# Locating a chosen longitudinal speed of sound among crystals of three elements

Which of 9 crystals of three elements reaches a longitudinal speed of sound of 4.795 km/s, within 0.100 km/s? We answer by computing candidates in turn with LAK in VASP 6.6.1.

For each candidate, the mean nearest-neighbour distance is known from previous calculations. These values are shown below.

```
candidate         structure  mean nearest-neighbour distance (Å)
Ca2TeSe              P4/mmm                               3.1128
BaSnO3     cubic perovskite                               2.2557
KPbCl3     cubic perovskite                               3.0836
TiGeO3     cubic perovskite                               2.1119
Ba4TeSe3              Pm-3m                               3.4174
BeSeO4                  I-4                               1.6302
SrPbO3     cubic perovskite                               2.3155
Al3As2P               I-4m2                               2.4377
Na2BrCl              P4/mmm                               2.8635
```

Among crystals of three elements, those with a larger mean nearest-neighbour distance mostly have a lower longitudinal speed of sound, according to earlier results. The search uses this trend.

Na2BrCl is calculated first. The result is 5.965 km/s. This exceeds the target. The next candidate has a larger mean nearest-neighbour distance. We choose Ba4TeSe3, with 3.4174 Å, which yields 3.707 km/s. The last two results define a straight line. It meets the target at a mean nearest-neighbour distance of roughly 3.1505 Å. We take Ca2TeSe (3.1128 Å), the nearest candidate left, and obtain 4.774 km/s. The target, 4.795 km/s, is thus met by this crystal. In total the search took three runs.